Suppose we want the volume per atom of Al2PN (P3m1) to be 14.5 Å³, give or take 0.1 Å³. What share of P replaced by As is needed? Calculations with LDA, using CP2K 2026.2, will tell us. Only the following settings are available for the runs: 0, 33.3, 66.7 and 100 %.

Starting at 33.3 %, we obtain 14.9 Å³. Since the result is too high and one point tells us nothing about the direction, we add a run at 66.7 %. This gives 15.2 Å³. That was the wrong direction, so the next run is at 0 %, on the opposite side. The result is 14.6 Å³. That is close enough to the target of 14.5 Å³, and we can stop.

For reference, here are all of the runs from this example, in the order we made them.

```json
[
  {"share replaced (%)": 33.3, "volume per atom (Å³)": 14.9},
  {"share replaced (%)": 66.7, "volume per atom (Å³)": 15.2},
  {"share replaced (%)": 0, "volume per atom (Å³)": 14.6}
]
```